We seek the biaxial strain in the (100) plane that brings the volume per atom of Cd4HgSe5 (I-4m2) to 29.281 Å³, within 0.040 Å³, using PBEsol calculations in VASP. The admissible settings are 0, +1, +2 and +3 %, and no others.

Run 1 (0 %): 28.402 Å³.

Result so far: too low. Known relation: stretching a crystal usually gives it more volume. Next setting accordingly: +2 %. Value: 28.973 Å³.

Estimate (straight line, last two runs): +3.1 %. Available setting closest to it: +3 %, with 29.270 Å³.

The target is 29.281 Å³, and this result is within the tolerance. Total: three runs.